This section determines, by PBE+D3(BJ) calculations in GPAW, the biaxial strain in the (0001) plane that brings the strain normal to the plane of WMoS4 (P-6m2) to 0.97 % with a tolerance of 0.10 %. It should be borne in mind that the workflow permits runs at -3, -1.5, +1.5 and +3 % alone.

The first run, at -1.5 %, gives 0.51 %. It is known that a crystal that is stretched in a plane usually gets thinner across it. With the present value too low, the search therefore moves to -3 %, which returns 1.04 %. With 1.04 % at -3 %, the target of 0.97 % is met. The search is complete after two runs.